### Pressure needed for a chosen density in Be4TeO7 (F-43m)

We look for the pressure at which Be4TeO7 (F-43m) has a density of 4.16 g/cm³. A deviation of up to 0.01 g/cm³ is accepted. Each run is a PET-OMat-S calculation with UPET 0.3.1. The list of possible settings is fixed: 0, 3, 6 and 12 GPa. Runs at other settings are not possible.

At 0 GPa, the first calculation gives 4.07 g/cm³.

So far the result is too low. From physics, pressure raises the density. The next setting is chosen on the side this points to. 3 GPa gives 4.14 g/cm³.

Not far enough yet. Continuing in the same direction, we try 12 GPa. This gives 4.32 g/cm³.

The results at 3 GPa and 12 GPa bracket the target. We try 6 GPa, which lies in between. The result is 4.20 g/cm³.

No setting reaches the target of 4.16 g/cm³. The results for 3 GPa and 6 GPa lie on either side of it. Neither is within the tolerance. The closest is 3 GPa, with 4.14 g/cm³. A straight line between the two results reaches the target at about 4.0 GPa.